Search over strain along [0001] under uniaxial stress for BiFeO3 (R3c), target volume per atom 12.242 Å³ within 0.020 Å³, using PBE in the unnamed plane-wave code. Only -1.6, -0.8, 0, +0.8 and +1.6 % are available as settings.

Run 1, at 0 %, gives 12.367 Å³. So far the value is too high. It is known that stretching a crystal usually gives it more volume, so the next run uses -1.6 % and gives 12.206 Å³. Target between -1.6 % and 0 %, so a run at -0.8 %: 12.283 Å³. The search ends with no setting in tolerance. The results for the neighbouring settings -1.6 % and -0.8 % bracket the target of 12.242 Å³. -1.6 % comes closest, at 12.206 Å³. Interpolating linearly between them gives about -1.23 %.